We search 12 crystals that contain barium for a transverse speed of sound of 1.725 km/s, allowing 0.070 km/s. The transverse speed of sound of each candidate is computed separately with PBEsol in the unnamed code. The table lists the mean nearest-neighbour distance for each candidate, taken from earlier calculations.

| candidate | structure | mean nearest-neighbour distance (Å) |
|---|---|---|
| Ba2SrF6 | P-3m1 | 2.560 |
| BaSrHf2O6 | Fm-3m | 2.237 |
| Ba2TaInO6 | P4/mmm | 2.174 |
| BaAlGa | P-6m2 | 2.908 |
| Ba2Sb | I4/mmm | 3.518 |
| Ba2NbBiO6 | P4/mmm | 2.243 |
| Ba5Br8Cl2 | P4/n | 3.178 |
| Ba2Ag2BiAs | P-6m2 | 2.992 |
| BaNa3Sr2P3 | Amm2 | 2.996 |
| BaSrHf2O6 | Amm2 | 2.227 |
| BaSrMn2F12 | R-3m | 1.918 |
| Ba2TaAsO6 | Fm-3m | 2.188 |

The choice is guided by earlier results for crystals that contain barium: where the mean nearest-neighbour distance is larger, the transverse speed of sound is mostly lower.

First, BaSrHf2O6 (Fm-3m): the result is 3.620 km/s.

Since the value is above the target, we turn to Ba2Sb, with a larger mean nearest-neighbour distance of 3.518 Å. It returns 1.718 km/s.

This crystal falls within the tolerance and is therefore the match. The search took two runs.